Which of 10 crystals of space group C2/m that contain oxygen has a Debye temperature of 407.8 K, within 10.0 K? The Debye temperature is calculated for one candidate at a time with PBEsol in the unnamed code. Earlier calculations provide the volume per atom for every candidate, as shown below.

```
candidate	volume per atom (Å³)
TaGaO4	12.459
AlGa2Ag3O6	11.588
BaW2O6	14.907
MgAs2O6	12.462
Ce3HfO8	12.489
Ce3TiO8	12.122
TlCu7O4	14.123
Ce3ZrO8	12.525
Li3InCo2O6	8.912
Ba3MoO6	16.459
```

The choice is guided by earlier results for crystals of space group C2/m that contain oxygen, in which the Debye temperature is mostly lower where the volume per atom is larger.

1. For Ba3MoO6, the first candidate, the Debye temperature comes out as 249.9 K.
2. Too low, so the search turns to a smaller volume per atom, choosing TlCu7O4 (14.123 Å³), which gives 136.5 K.
3. TlCu7O4 moves the result away from the target, so more than volume per atom matters. To raise the result, Li3InCo2O6, with a smaller volume per atom of 8.912 Å³, is calculated next: 520.6 K.
4. To lower the result, AlGa2Ag3O6, with a larger volume per atom of 11.588 Å³, is calculated next: 411.4 K.

This crystal meets the criterion, and the search concludes after four runs.